### Finding the pressure at which LaHf3Bi5 (P-62m) attains a target lattice parameter c

Calculations with VASP 6.6.1 at the PBE level were used to find the pressure for which the lattice parameter c of LaHf3Bi5 (P-62m) lies within 0.020 Å of 4.258 Å. I could run the calculations only at the following settings: 0, 1.5, 3 and 4.5 GPa.

At 0 GPa, the first calculation yielded 4.625 Å.

It is known that pressure usually shortens the lattice parameters. Because the current value was too high, this pointed to 3 GPa as the next setting, and the run there gave 4.378 Å.

According to a linear estimate, the target lies at about 4.5 GPa. The run at 4.5 GPa, as close to this as the settings allow, gave 4.245 Å.

Since this value lies within the tolerance, no further runs were needed, and the search took three runs in total.

For reference, every run mentioned in this article appears in the table below, in the sequence in which it was made.

```
pressure (GPa),c (Å)
0,4.625
3,4.378
4.5,4.245
```